This report covers a search among 10 single layers for an ionisation energy of 6.13 eV within 0.10 eV. Each candidate is calculated separately with r2SCAN+rVV10 in the unnamed plane-wave code. The crystal structures were relaxed with rVV10 beforehand. Earlier calculations give the following values of band gap for the candidates.

| candidate | band gap (eV) |
|---|---|
| CdNiCl4 | 2.609 |
| Bi4Se3S3 | 1.323 |
| MnZnCl4 | 2.985 |
| FeCl3 | 1.338 |
| MnFeH4O4 | 0.153 |
| VCrP2Se8 | 0.252 |
| GeSnBi4S8 | 0.918 |
| WMoTe4 | 1.099 |
| GeSnBi4Te8 | 0.909 |
| Sb4Se3S3 | 1.016 |

Guiding rule, from earlier results for single layers: the band gap and the ionisation energy mostly rise together, so a larger band gap points to a higher ionisation energy.

Run 1: MnZnCl4, 6.96 eV. The value exceeds the target. Next is CdNiCl4, which has a smaller band gap (2.609 eV). Result: 7.79 eV. Contrary to the guiding rule, CdNiCl4 is further from the target. Other factors besides band gap are involved, and the search goes on. Since the result is above target, FeCl3 is chosen for its smaller band gap of 1.338 eV. It gives 7.88 eV. The value for FeCl3 went the wrong way, which shows that band gap is not all that counts. The search proceeds. Since the result is above target, VCrP2Se8 is chosen for its smaller band gap of 0.252 eV. It gives 5.47 eV. This is too low, so a crystal with a larger band gap is next: GeSnBi4S8, with 0.918 eV. It gives 6.17 eV. This crystal meets the target, and no further candidates need to be checked.